We look for the biaxial strain in the (001) plane at which SiGeSn2O8 (Cmmm) has a volume per atom of 10.871 Å³. A difference of 0.030 Å³ is allowed. The runs use PBE in VASP. The choice is limited to 0, +1.5, +3 and +4.5 %. A run at a setting in between is not possible.

We start at 0 %. The result is 10.673 Å³. From physics we know that stretching a crystal usually gives it more volume. The current value is too low, so we move to +3 %. The result is 11.121 Å³. Fit a straight line to the last two points. It predicts the target at about +1.3 %. So we try +1.5 %, which gives 10.891 Å³. The result lies within the tolerance of the target value. We stop.

The runs are summed up in the table that follows. They appear in the order in which they were made.

```
strain (%)  volume per atom (Å³)
0                         10.673
3                         11.121
1.5                       10.891
```